At which biaxial strain in the (0001) plane does the effective hole mass of ZnAl3GaCdO8 (R3m) come to 1.78 mₑ, within 0.04 mₑ? I tried to answer this with LDA calculations in VASP. The structures themselves come from an earlier relaxation with PBEsol. The settings available to me were limited to -1.5, -0.75, 0 and +1.5 %.

The first calculation, at 0 %, comes out at 0.99 mₑ.

Since the value is too low and one run cannot show the direction, I added a run at -1.5 %. It gives 0.95 mₑ.

That made things worse, so the next run is at +1.5 %, on the opposite side. It gives 1.80 mₑ.

Since this is within the tolerance, there was no need for another run.